# Adjusting shear strain between [110] and [001] to reach a target minimum direct gap for Sr3CaSe4 (Pm-3m)

The task is to find the shear strain between [110] and [001] at which Sr3CaSe4 (Pm-3m) has a minimum direct gap of 2.036 eV, to within 0.005 eV. I use AM05 in Elk for the runs. I took the structures from an earlier relaxation with PBEsol. Calculations can be run at 0, +1.12, +2.25 and +3.38 %, but not at values in between or beyond these.

My first run is at 0 % and gives 2.072 eV. Because the first run, at the end of the range, gave a value that was too high, I could only move in one direction. I chose +2.25 % and obtained 2.020 eV. Drawing a straight line through the last two points, I expect the target at about +1.6 %. The run at +1.12 %, the nearest setting, gives 2.047 eV. Neither +1.12 % nor +2.25 % is close enough, although the target of 2.036 eV lies between their results and no setting sits between them. The better of the two is +1.12 % at 2.047 eV. Drawing a straight line between the two results, I estimate about +1.6 %.

The following table gives the complete sequence of runs, in the order I ran them.

| strain (%) | minimum direct gap (eV) |
|---|---|
| 0 | 2.072 |
| 2.25 | 2.020 |
| 1.12 | 2.047 |